We want the pressure that brings the effective hole mass of WTeS (R3m) to 0.766 mₑ, with a tolerance of 0.007 mₑ. To find it, we run calculations with PBE+D3(BJ) in VASP 6.6.1 at several settings. Keep in mind that results can be obtained for 0, 1, 2 and 4 GPa only, so those are the settings we can check.

At 0 GPa, the first calculation gives 0.787 mₑ. We began at one end of the range and got a value above the target. The search can only continue in one direction now. Trying 1 GPa gives 0.754 mₑ. Here the search runs out of settings. Between the neighbours 0 GPa and 1 GPa the result passes through 0.766 mₑ, but neither lands within the tolerance. We report 1 GPa as the closest, with 0.754 mₑ, and note that a straight line between the two results meets the target at about 0.6 GPa.